The aim was to find the biaxial strain in the (0001) plane at which the minimum direct gap of Ga3InO6 (R3) reached 2.41 eV, within 0.01 eV. Calculations with PBEsol in VASP 6.6.1 were used to answer this. The set of settings at which runs could be made was restricted to -2.4, -1.6, -0.8 and 0 %.

The search began at 0 %, which gave 2.25 eV. The first run sat at one end of the range of settings and fell short of the target. With settings left on one side only, −0.8 % was chosen next. It gave 2.31 eV. A linear estimate from the last two runs put the target at about −2.13 %, so the next run was made at the nearest available setting, −2.4 %. It gave 2.41 eV. This met the tolerance, and no further runs were needed. In total, three runs were made.